This record follows a search for the strain along [0001] under uniaxial stress that brings the volume per atom of Zn3CdSeS3 (R3m) to 22.251 Å³, within 0.009 Å³. All runs used PET-OMat-S in UPET. Calculations are available only at the following settings: -1.5, -1, -0.5 and 0 %.

Starting at 0 %, we obtain 22.431 Å³. We know that stretching a crystal usually gives it more volume. With the value too high, the next run uses -0.5 % and gives 22.369 Å³. A linear estimate from the last two runs puts the target near -1.45 %. We use the closest available setting, -1.5 %, and get 22.252 Å³. This meets the target within the tolerance. In total the search took three runs.